For ZrHf2TiSe6S2 (Cm), the biaxial strain in the (100) plane that gives a volume per atom of 23.9 Å³ within 0.1 Å³ is determined with rev-vdW-DF2, using VASP. Calculations can be carried out at -1.5, -0.75, 0, +0.75 and +1.5 % and at no other settings.

A value of 22.9 Å³ results from the initial run at -1.5 %. The value obtained so far is too low. Since stretching a crystal usually gives it more volume, -0.75 % was run next, and 23.2 Å³ was obtained. A linear estimate from the last two runs places the target at about +1.00 %. The run is made at +0.75 %, the nearest available setting, and gives 23.7 Å³. By linear estimate, the target should be reached at about +1.35 %. The next run is therefore made at +1.5 %, which gives 24.0 Å³. This is within the tolerance, and the search ends after four runs.